# Finding the pressure that gives Ta2Nb2VN5 (Imm2) the density we want

At what pressure does the density of Ta2Nb2VN5 (Imm2) reach 11.081 g/cm³, to within 0.010 g/cm³? In this example we answer that question with PBEsol calculations in VASP. You cannot pick any setting you like, though. A run can be carried out at 0, 2, 4 and 6 GPa only.

Starting at 0 GPa, we obtain 10.918 g/cm³. With the value currently too low, we can use the fact that pressure raises the density. This points us to 4 GPa, which gives 11.047 g/cm³.

Since the last step did not go far enough, we carry on in the same direction to 6 GPa and obtain 11.107 g/cm³. The settings 4 GPa and 6 GPa are neighbours, and the target of 11.081 g/cm³ lies between their results, but neither result is within the tolerance. The closest is 6 GPa, with 11.107 g/cm³. A straight line between the two results would reach the target at about 5.1 GPa.

Here, in order, is the full list of runs that we have just worked through.

```
pressure (GPa)  density (g/cm³)
0                        10.918
4                        11.047
6                        11.107
```